For Ge3SnO8 (C2/m), the strain along [100] under uniaxial stress is sought at which a band gap of 1.183 eV is obtained, with a tolerance of 0.001 eV. All runs were carried out with PBEsol in VASP. The set of settings for which runs are possible is limited to -2, -1, 0, +1 and +2 %.

A first run at 0 % gives 1.206 eV. A second run is required because the first value lies above the target and a single point does not indicate the direction. At +2 %, 1.183 eV is obtained. The result therefore agrees with the target of 1.183 eV within the tolerance, so no further runs were made. In total, two runs were required.